The aim was to find the share of Ta replaced by Nb at which the volume per atom of Ta2O5 (Pbam) reached 17.284 Å³, within 0.010 Å³. Each run was a PBEsol calculation in VASP. Runs were possible only at 0, 25, 50, 75 and 100 %.

The first run, at 100 %, gave 17.213 Å³. Starting from an extreme setting gave a value that was too low. With every remaining setting on one side, 75 % was tried next, and the result was 17.262 Å³.

Continuing the same way, the next run was made at 25 %, giving 17.367 Å³. Since the results at 25 % and 75 % were on either side of the target, 50 % was tried next and gave 17.313 Å³. Between the adjacent settings 50 % and 75 %, the result passed through 17.284 Å³ without either value landing within the tolerance. The recorded best was 75 %, with 17.262 Å³. On a straight line between the two results, the target would be reached at about 64 %.

The table below gives the full list of runs described above, ordered as they were made.

```
share replaced (%),volume per atom (Å³)
100,17.213
75,17.262
25,17.367
50,17.313
```